Which of 13 crystals of space group Pmn2_1 has a band gap of 1.58 eV, within 0.10 eV? The band gap is calculated for one candidate at a time, with PBE in GPAW. The structures used here were obtained beforehand by relaxation with PBEsol.

Below, the mean atomic mass, already known for every candidate, is listed.

| candidate | mean atomic mass (u) |
|---|---|
| CoNiSiGe | 54.6 |
| TaVO5 | 44.6 |
| HfPtGe2 | 129.7 |
| ZrTiO4 | 33.8 |
| TiZnCu2S4 | 46.1 |
| AlHO2 | 15.0 |
| InPt2Bi | 178.5 |
| GaHO2 | 25.7 |
| Al2NiPt | 76.9 |
| HfTiSi2 | 70.6 |
| GaCd2AgS4 | 66.3 |
| InHO2 | 37.0 |
| GaInAsP | 72.6 |

For crystals of space group Pmn2_1, earlier results indicate that the band gap mostly falls as the mean atomic mass rises. Candidates were therefore chosen on this basis.

The first candidate is ZrTiO4, and its band gap comes out as 3.19 eV. With the result too high, GaInAsP is taken next, as its mean atomic mass of 72.6 u is higher. It gives 0.59 eV. A straight line through the last two results puts the target at a mean atomic mass of about 57.8 u. Of the remaining candidates, CoNiSiGe comes closest with 54.6 u, and it gives 0.00 eV. The result for CoNiSiGe does not follow the rule of thumb and lies further from the target. Other factors besides the mean atomic mass evidently play a part. The search continues. With the result too low, InHO2 is taken next, as its mean atomic mass of 37.0 u is lower. It gives 2.14 eV. A straight line through the last two results puts the target at a mean atomic mass of about 41.6 u. Of the remaining candidates, TaVO5 comes closest (44.6 u), and it gives 1.64 eV. The target 1.58 eV is thereby met, so this crystal was taken as the one looked for.